### Adjusting the strain along the line at right angles to a shortest lattice vector under uniaxial stress to reach a required band gap of GaS (single layer)

For GaS (single layer), the strain along the line at right angles to a shortest lattice vector under uniaxial stress is sought at which the band gap comes to 1.7 eV (within 0.1 eV). Calculations with PBE in GPAW 26.7.0 were used for this. Runs can only be performed at the following settings: 0, +1.5, +3 and +6 %.

At 0 %, a value of 2.3 eV is obtained. +1.5 % was taken next, giving 2.2 eV. This follows because the first run, made at an extreme setting, was too high, so only settings on one side were left.

The direction was correct but the step was too short. At +3 %, further along, 2.0 eV is obtained. A linear estimate from the last two runs puts the target at about +5.2 %. The closest setting available, +6 %, was used and gives 1.7 eV. The target of 1.7 eV is thus met within tolerance, and the search stops here.